Dependence of the band gap of Al2GaInN4 (P3m1) on biaxial strain in the (11-20) plane

Aim: to find the biaxial strain in the (11-20) plane at which the band gap of Al2GaInN4 (P3m1) reaches 2.096 eV, within 0.010 eV. Method: HSE06@PBE calculations in GPAW 26.7.0. The structures used here come from an earlier relaxation carried out with PBEsol. The protocol allows calculations at -1, 0, +1 and +2 % and at no intermediate or further settings.

The first run is made at 0 % and gives 2.066 eV. The value falls short of the target, and one run does not show which way to go, so +2 % is tried next. It gives 1.804 eV. The step went the wrong way, so the next run is at −1 %, on the other side. It gives 2.091 eV. With this result inside the tolerance, the search is concluded.